Selecting from crystals of space group R-3m by maximum zone-centre phonon frequency without LO shift

Among 15 crystals of space group R-3m, which one has a maximum zone-centre phonon frequency without LO shift of 262 cm⁻¹ (within 20 cm⁻¹)? We compute candidates singly with SevenNet-l3i5 in SevenNet.

The candidates and their known mean atomic masses:

| candidate | mean atomic mass (u) |
|---|---|
| In2SbP | 96 |
| ScAlSiO | 29 |
| SiC | 20 |
| Ga2Fe3Co3 | 60 |
| CuCrO2 | 37 |
| HfGeO4 | 53 |
| TiMo2B6 | 34 |
| InCu2N | 64 |
| BaPt4O8 | 80 |
| ZrHf3N4 | 85 |
| Hf2Ta3C5 | 96 |
| SrCa3O4 | 34 |
| LiScO2 | 21 |
| Al2SbP | 52 |
| AlIn4N5 | 56 |

We let earlier results guide the choice: for crystals of space group R-3m, the maximum zone-centre phonon frequency without LO shift is mostly lower where the mean atomic mass is higher.

We start with SrCa3O4, which gives 476 cm⁻¹. We need a higher mean atomic mass and take Ga2Fe3Co3, with 60 u. It returns 262 cm⁻¹. The result satisfies the target 262 cm⁻¹, so the search ends here. It takes two runs.